Matching a desired Fermi velocity within a set of crystals that contain molybdenum

We look for a crystal among 11 crystals that contain molybdenum whose Fermi velocity is 5.96 ×10⁵ m/s, to within 0.10 ×10⁵ m/s. Each candidate is calculated in turn with MS2, using VASP. The geometries were taken from an earlier relaxation with PBE. For all candidates, the mean atomic mass is known in advance. The values are as follows.

```
candidate        mean atomic mass (u)
WMo (P2_1/m)                      140
WMo (CsCl type)                   140
ZrMoN2 (R-3m)                      54
W2Mo (Fmmm)                       155
VMoN2 (P-6m2)                      44
WMoN2 (P-6m2)                      77
RuMo (P4/mmm)                      99
WMo (R-3m)                        140
CrMoC (P3m1)                       53
HfMoC (P3m1)                       95
TaMoN2 (P-6m2)                     76
```

Since earlier results for crystals that contain molybdenum show that a higher mean atomic mass mostly goes with a higher Fermi velocity, the mean atomic mass serves as a guide in this search. The first candidate is HfMoC, and its Fermi velocity comes out as 2.11 ×10⁵ m/s. Since the value is too low, the next candidate is W2Mo, with a higher mean atomic mass of 155 u. Its result is 7.32 ×10⁵ m/s. The result lies above the target. We therefore move to a lower mean atomic mass and calculate WMo (P2_1/m) (140 u), which yields 7.46 ×10⁵ m/s. Against expectation, the result for WMo (P2_1/m) is further off. The mean atomic mass is only a rough guide, and the search proceeds. To bring the value down, we go to a lower mean atomic mass. The candidate RuMo, at 99 u, gives 5.96 ×10⁵ m/s. This crystal is the one sought, and the search ends with four runs in total.